Goal: find, among 11 crystals that contain mercury, a crystal whose formation energy is within 0.09 eV/atom of -2.19 eV/atom. The formation energy of each candidate is calculated separately with PBE+U in VASP.

The following table gives the known mean atomic mass of every candidate.

| candidate | structure | mean atomic mass (u) |
|---|---|---|
| LiFeHgF6 | P-31c | 42 |
| GdHg3Rh3Ge4 | P-6m2 | 123 |
| NaVHgO4 | Cmcm | 48 |
| CoHg4O5 | C2/m | 94 |
| FeHgO2 | Fddd | 72 |
| Gd3Tb2Hg3 | P6_3/mcm | 174 |
| VHgF6 | P4_2/mcm | 46 |
| EuAgHg | Pnma | 153 |
| Fe2HgF6 | P4_2/mnm | 47 |
| Ba2FeHg2F10 | C2/m | 61 |
| Co2Hg2OF6 | I4_1/amd | 59 |

Earlier results show a trend for crystals that contain mercury. Those whose mean atomic mass is higher mostly have a higher formation energy, and this guides the selection.

First, Ba2FeHg2F10 is calculated. Its formation energy is -2.83 eV/atom.

The result falls short of the target. Moving to a higher mean atomic mass, we take CoHg4O5 (94 u), which gives -0.66 eV/atom.

The last two results, on a straight line, place the target near a mean atomic mass of 71 u. We take FeHgO2, the closest of the rest at 72 u, and obtain -0.93 eV/atom.

Based on the results so far and the search rule, the wanted crystal should have a mean atomic mass between 61 u and 72 u. None of the untried candidates lies in this range. The closest result was that of Ba2FeHg2F10, at -2.83 eV/atom.